### WS2 (P6_3/mmc): finding the biaxial strain in the (0001) plane that gives the wanted strain normal to the plane

At what biaxial strain in the (0001) plane does the strain normal to the plane of WS2 (P6_3/mmc) come to -1.32 % within 0.20 %? I determined this with MACE-MPA-0+D3(BJ) calculations in MACE. The available runs cover -2.4, -1.2, +1.2 and +2.4 % and nothing in between.

At +1.2 % the result is -0.67 %.

With the value too high, I used what is known from physics: a crystal that is stretched in a plane usually gets thinner across it. That pointed me to +2.4 %, and the run gave -1.30 %.

That is close enough, so no further runs were needed.